A crystal with a chosen ionisation energy among films that contain hafnium

Among 12 films that contain hafnium, we search for an ionisation energy of 7.39 eV, with a tolerance of 0.10 eV. The ionisation energy is calculated for one candidate after another, with PBE in GPAW 26.7.0. The table below lists the band gap of each candidate. These values come from earlier calculations.

| candidate | crystal structure | film | band gap (eV) |
|---|---|---|---|
| ZrHf3O8(010) | Cmmm | 6.9 Å | 3.79 |
| HfTiS4(010) | Pc | 6.2 Å | 1.27 |
| HfReTe2S2(110) | Imm2 | 10.5 Å | 0.18 |
| HfC(110) | zinc blende | 7.1 Å | 0.31 |
| HfTi2Si3C6(010) | Cm | 9.7 Å | 0.67 |
| ZrHfSe4(010) | P2_1/m | 5.9 Å | 0.60 |
| HfSiO4(010) | Cmmm | 16.4 Å | 1.37 |
| HfGeTe4(110) | Cmc2_1 | 3.8 Å | 1.26 |
| ZrHfSeO3(010) | – | 10 Å, Se at the surface | 1.92 |
| Sr2HfSnO6(100) | I4/m | 8.7 Å | 2.46 |
| ZrHfC2(10-10) | R-3m | 3.8 Å | 0.39 |
| MgHfN2(110) | I-42d | 6.9 Å | 1.14 |

For films that contain hafnium, earlier results show that the band gap and the ionisation energy mostly rise together. So a larger band gap points to a higher ionisation energy. I chose candidates with this in mind.

For MgHfN2(110), the first candidate, we get 3.81 eV.

That value is too low. We move to a larger band gap and take ZrHf3O8(010), whose band gap is 3.79 eV. The result is 7.46 eV.

The value is close enough to 7.39 eV. This crystal is the answer.